The task is to find the biaxial strain in the (0001) plane that gives Fe2Pt3 (R-3m) a density of 17.32 g/cm³, to within 0.01 g/cm³. The density is calculated with EAM in LAMMPS 22 Jul 2025. Only the settings -1.5, -1, -0.5 and 0 % can be computed.

Starting at 0 %, we obtain 17.07 g/cm³.

At this stage the value is too low. Because stretching a crystal usually lowers its density, the search moves to -1 %. The result is 17.24 g/cm³.

A straight line through the last two runs reaches the target at about -1.47 %. The nearest available setting is -1.5 %, and it gives 17.32 g/cm³.

This lies within the tolerance. The search ends here.

The following table gathers the runs just described. Their order is the order of execution.

```
strain (%)  density (g/cm³)
0                     17.07
-1                    17.24
-1.5                  17.32
```